### Identification of a crystal with a prescribed formation energy among crystals of space group I-42d

Among 9 crystals of space group I-42d, a crystal with a formation energy of -0.33 eV/atom within 0.03 eV/atom is sought. The candidates are calculated one after another with PET-OMat-S+D3(BJ) in UPET.

Each candidate's mean atomic mass, already known, is given in the table below.

```
candidate,mean atomic mass (u)
Hg2TeSe,151.94
Ga2BiSb,117.55
Cd2SeS,83.96
CdPbAs2,117.36
In2GeTe,107.47
ZnSiAs2,60.83
MgPbP2,73.36
SiS2,30.74
LiBS2,20.47
```

In earlier results for crystals of space group I-42d, crystals with a higher mean atomic mass were mostly found to have a higher formation energy, and this was taken into account in choosing the next candidate.

Calculation of CdPbAs2 as the first candidate yields 0.12 eV/atom. The result lies above the target. Accordingly, ZnSiAs2, whose mean atomic mass of 60.83 u is lower, is calculated next and gives -0.14 eV/atom. The value is too high, and SiS2, having a lower mean atomic mass of 30.74 u, is therefore examined. It gives -0.75 eV/atom. After three runs, the search was concluded without a match. A mean atomic mass between 30.74 u and 60.83 u is indicated for the sought crystal by the guiding rule and the data collected, but no untried candidate lies within that range. The nearest result was that of ZnSiAs2, -0.14 eV/atom.